## Dependence of the density of PbTe (rock salt) on biaxial strain in the (001) plane

The question is at which biaxial strain in the (001) plane the density of PbTe (rock salt) comes to 7.89 g/cm³ to within 0.04 g/cm³. It is answered by calculations with PBEsol in Quantum ESPRESSO. No setting other than -1.5, 0, +1.5 and +3 % can be used in the runs.

First setting: 0 %. Result: 8.35 g/cm³.

At this stage the result is too high, and stretching a crystal usually lowers its density. Setting +1.5 % is therefore run next. It gives 8.11 g/cm³.

Drawing a straight line through the two latest results puts the target near +2.9 %, so the next run is at +3 %. It gives 7.88 g/cm³.

The result agrees with the target of 7.89 g/cm³ to within the tolerance, so the search is complete after three runs.